Runs with HSE06@PBE in GPAW 26.7.0 are used to find a crystal with a band gap of 7.072 eV, within 0.200 eV. There are 12 crystals with the rutile structure to choose from, and they are calculated one at a time. These calculations start from structures relaxed with PBEsol.

The candidates and their known mean atomic mass are listed below.

```
candidate  mean atomic mass (u)
HfO2                         70
CaBr2                        67
SnF2                         52
CaF2                         26
MgH2                          9
MgCl2                        32
ZnF2                         34
HgF2                         80
CaCl2                        37
MgF2                         21
BeF2                         16
PbBr2                       122
```

Among crystals with the rutile structure, a higher mean atomic mass mostly goes with a smaller band gap. The search uses this to pick candidates.

The search starts with PbBr2. The result is 3.173 eV. This result is too low. A crystal with a lower mean atomic mass is therefore next. This is HfO2, with a mean atomic mass of 70 u. It gives 5.839 eV. A straight line through the last two results puts the target at a mean atomic mass of about 46 u. Among the remaining candidates, SnF2 comes nearest, at 52 u. It gives 3.462 eV. The result for SnF2 departs from the expected trend. The mean atomic mass does not account for everything. Further candidates follow. To bring the value up, we take BeF2, a crystal with a lower mean atomic mass of 16 u. The result is 11.527 eV. By a straight line through the last two points, the target lies near a mean atomic mass of 36 u. Of the candidates left, CaCl2 is closest, with 37 u. It yields 7.103 eV. This value is close enough to the target. No further crystal is checked.